**Tuning the minimum direct gap of Bi4Te3Se2S (Pm) by strain along [001] under uniaxial stress**

Aim: to find the strain along [001] under uniaxial stress at which the minimum direct gap of Bi4Te3Se2S (Pm) reaches 0.933 eV, within 0.005 eV. Method: HSE06@PBE calculations in GPAW. The crystal structures had been relaxed beforehand with PBE+D3(BJ). The protocol allows calculations at -3, -2, -1 and 0 % and at no intermediate or further settings.

Run 1, at -1 %, gives 0.986 eV. The value exceeds the target, and one run does not show which way to go, so -3 % is tried next. It gives 0.931 eV.

This is within the tolerance, and the search ends. Exactly 0.933 eV would, by interpolation, correspond to about -2.93 %.